Among 13 crystals that contain lead I want to find one with a minimum direct gap of 1.299 eV, within 0.100 eV. The minimum direct gap is computed with PBEsol in VASP for one candidate after another. I should add that the structures themselves were relaxed earlier with PBE, not with the method used for these values.

I already know the mean atomic mass of all candidates. Here it is:

```
candidate             mean atomic mass (u)
Sn2Pb4TeSeS4 (Amm2)                  116.8
SrSn2PbO6 (P4/mmm)                    62.8
AlPbH2O2F3 (P-1)                      36.1
SrHf2PbO6 (P4/mmm)                    74.8
Ba4Ti5PbO15 (P4/mmm)                  49.4
SnPbO2 (R3m)                          89.5
BaSrHfPbO6 (Pmm2)                     70.7
PbS (rock salt)                      119.6
SrZr2PbO6 (Pmm2)                      57.3
ZrHfPb2O6 (P4/mmm)                    78.0
SnPb4SeS4 (I4mm)                     115.5
Zr2Pb3O7 (I4/mmm)                     76.3
HfAl2PbO6 (Imm2)                      53.6
```

Within crystals that contain lead, earlier results point to a trend: the mean atomic mass and the minimum direct gap mostly move in opposite directions. I choose the next candidate with this in mind. Starting with SnPb4SeS4, I get 0.332 eV. That is too low, so I turn to a crystal with a lower mean atomic mass: SnPbO2, at 89.5 u. It gives 1.286 eV. This is close enough to the target of 1.299 eV, so I stop here with this crystal after two runs.